Calculations at the SevenNet-0 level in SevenNet were used to locate the pressure at which ZrTi3O8 (P-4m2) attains a lattice parameter c of 9.63 Å, to within 0.03 Å. Runs can be carried out only at 0, 4, 8, 12 and 16 GPa, with no intermediate settings.

The search starts at 0 GPa with a result of 10.03 Å. It is known that pressure usually shortens the lattice parameters. As the value reached so far is too high, the search moves to the side this points to, where 8 GPa gives 9.78 Å.

The linear estimate based on the last two runs is about 12.8 GPa, and the closest setting that can be used, 12 GPa, gives 9.64 Å. The run at 12 GPa gives 9.64 Å and thus meets the target, which completes the search after three runs.